Which of the crystals that contain oxygen has the wanted minimum direct gap

We are looking for a minimum direct gap of 2.9 eV, within 0.4 eV, among 10 crystals that contain oxygen. The minimum direct gap is calculated for one crystal at a time, with DD-r2SCANH in VASP. The atomic positions and cell shapes were taken from a relaxation with r2SCAN+rVV10.

Each candidate's mean atomic mass is known in advance and listed here.

```
candidate  structure  mean atomic mass (u)
SnO           Pmn2_1                  67.4
ZnSn3O4         Amm2                  60.7
CO2             Pbcn                  14.7
GePb5O8          P-1                  88.3
NaCNO             Cm                  16.3
CuCNO             Cm                  26.4
MgSn3O4         Amm2                  55.6
CO2           rutile                  14.7
AgCNO             Cm                  37.5
CO2             Cmce                  14.7
```

This trend holds for crystals that contain oxygen in earlier results: a higher mean atomic mass mostly comes with a smaller minimum direct gap. It helps us decide which candidate to try.

1. Starting with NaCNO, we get 8.9 eV.
2. Too high a result points to a higher mean atomic mass, and MgSn3O4, at 55.6 u, is calculated next, yielding 3.4 eV.
3. Using a linear estimate through the last two points, we aim for a mean atomic mass of about 59.2 u. That leads us to ZnSn3O4, with 60.7 u, and the result is 3.1 eV.

The result is close enough, so the search can stop here with this crystal.